Using r2SCAN in the unnamed plane-wave code, I calculated the phonon-limited resistivity at 300 K for one candidate at a time, to find which of 9 crystals that contain silver reaches 6 μΩ cm within 1 μΩ cm. The following table gives the Drude plasma energy of the candidates, taken from earlier calculations.

| candidate | Drude plasma energy (eV) |
|---|---|
| Al2NiAg (Heusler) | 7.19 |
| AgPt3 (Cu3Au type) | 6.53 |
| CuAgPt (half-Heusler) | 3.37 |
| Cu2Ag (I4/mmm) | 8.72 |
| AgPt5 (P4/mmm) | 6.08 |
| Ag3Pt (Cu3Au type) | 7.13 |
| Cu3Ag (I4/mmm) | 9.06 |
| Ag3Au (I4/mmm) | 8.41 |
| Al3Ag (I4/mmm) | 10.31 |

To choose the next candidate, I relied on earlier results for crystals that contain silver: those with a higher Drude plasma energy mostly show a lower phonon-limited resistivity at 300 K.

I began with CuAgPt, whose phonon-limited resistivity at 300 K came out as 12 μΩ cm. The result being too high, the next candidate was AgPt5, which has a higher Drude plasma energy (6.08 eV). It gave 17 μΩ cm. This went against the rule of thumb: with AgPt5, the value moved further from the target. Evidently the Drude plasma energy is not the only factor, and I continued. As the value was too high, I moved to Al3Ag, whose Drude plasma energy of 10.31 eV is higher. It gave 6 μΩ cm. The search can stop here, as this crystal matches the target value, 6 μΩ cm.